# Picking out one of the films that contain indium by its minimum direct gap

The question is which of 12 films that contain indium has a minimum direct gap of 1.537 eV, within 0.050 eV. We calculate the minimum direct gap with PBE in the unnamed plane-wave code, one candidate at a time.

The table below lists the mean nearest-neighbour distance for every candidate, taken from earlier calculations.

```
candidate,crystal structure,film,mean nearest-neighbour distance (Å)
TaInO4(001),P2/c,10.4 Å,1.9519
GaIn5As6(010),Cm,19.5 Å,2.5983
GaInAsP(010),Cm,4.1 Å,2.3999
In2SbP(110),–,"8 Å, Sb at the surface",2.6049
Al3GaInAs5(11-20),R3m,4.1 Å,2.4417
YInB2N4(010),Cm,7.2 Å,1.6597
In2AsP(11-20),R3m,6.4 Å,2.5907
GaIn2As3(11-20),–,"11 Å, As at the surface",2.5668
Ga5InAs3P3(10-10),P31m,18.1 Å,2.4172
AlInO3(11-20),R3m,11.5 Å,1.9138
AlInAs2(11-20),R3m,4.2 Å,2.4790
ScInCdO4(11-20),R3m,7.0 Å,2.0825
```

For films that contain indium, the mean nearest-neighbour distance and the minimum direct gap have mostly moved in opposite directions in earlier results: a larger mean nearest-neighbour distance, a smaller minimum direct gap. That tells us where to look next. So we try Ga5InAs3P3(10-10) first, and the minimum direct gap is 0.928 eV. The result is below the target, so we pick a crystal with a smaller mean nearest-neighbour distance, namely ScInCdO4(11-20) at 2.0825 Å, and get 1.525 eV. With 1.525 eV, ScInCdO4(11-20) is within the tolerance, and we can stop after two runs.